A target density of states near the Fermi level among crystals of the WC type that contain phosphorus

The target is a density of states near the Fermi level of 0.303 states/eV per atom, with a tolerance of 0.007 states/eV per atom, and the candidates are 8 crystals of the WC type that contain phosphorus. Their density of states near the Fermi level is calculated one by one with PBEsol in VASP 6.6.1. For each candidate, the volume per atom is already known from earlier calculations. These values are listed below.

```
candidate  volume per atom (Å³)
WP                         14.3
AlP                        16.4
MoP                        14.1
BP                         10.2
InP                        21.1
SnP                        21.1
TaP                        15.5
BiP                        24.1
```

Earlier results for crystals of the WC type that contain phosphorus indicate that a larger volume per atom mostly goes together with a higher density of states near the Fermi level. The choice of candidates was based on this.

1. The first calculation is made for SnP and gives 0.393 states/eV per atom.
2. This is too high, so a crystal with a smaller volume per atom is tried next: AlP, whose volume per atom is 16.4 Å³. It gives 0.307 states/eV per atom.

This crystal therefore meets the target of 0.303 states/eV per atom, and no further candidates need to be examined.